Searching crystals of two elements for a target maximum zone-centre phonon frequency without LO shift

Goal: find, among 10 crystals of two elements, a crystal whose maximum zone-centre phonon frequency without LO shift is 505.0 cm⁻¹ within 20.0 cm⁻¹. Calculations use PET-OMat-S+D3(BJ) in UPET 0.3.1, one candidate at a time. From earlier runs, the volume per atom of each candidate is as follows.

```
candidate    structure  volume per atom (Å³)
CdSe          wurtzite                 28.73
SiS2         CdI2 type                 17.95
SiSe2           P3_121                 24.53
InAs       zinc blende                 28.60
Sb2Te3            R-3m                 31.93
InS               C2/m                 22.44
BaO          rock salt                 21.60
GeO2            rutile                  9.59
AlSb          wurtzite                 29.15
SnF4              C2/c                 12.23
```

Earlier results for crystals of two elements show that those with a larger volume per atom mostly have a lower maximum zone-centre phonon frequency without LO shift. This guides the choice among the candidates.

First candidate: SiSe2, with a maximum zone-centre phonon frequency without LO shift of 432.0 cm⁻¹.

Since this falls short, a candidate with a smaller volume per atom is chosen: InS (22.44 Å³), which returns 286.8 cm⁻¹.

InS moves the value away from the target, contrary to the rule of thumb. The volume per atom alone does not decide the outcome, so the search continues. With the value too low, SnF4 comes next for its smaller volume per atom of 12.23 Å³, and it gives 504.2 cm⁻¹.

This is the crystal we were looking for, so the search stops here.